# Setting the mean nearest-neighbour distance of KCrSe2 (R-3m) by variation of biaxial strain in the (0001) plane

The aim was to find the biaxial strain in the (0001) plane at which the mean nearest-neighbour distance of KCrSe2 (R-3m) reached 2.7755 Å, within 0.0008 Å. This was determined by calculations with PBE in VASP. Runs were possible only at the following settings: 0, +0.5, +1 and +1.5 %.

The first run, at +1 %, gave 2.7695 Å.

The current value was too low, and because stretching a crystal usually moves its atoms apart, the search turned to the side this implied. At +1.5 % the result was 2.7751 Å. This met the target of 2.7755 Å within the tolerance, and no further runs were made.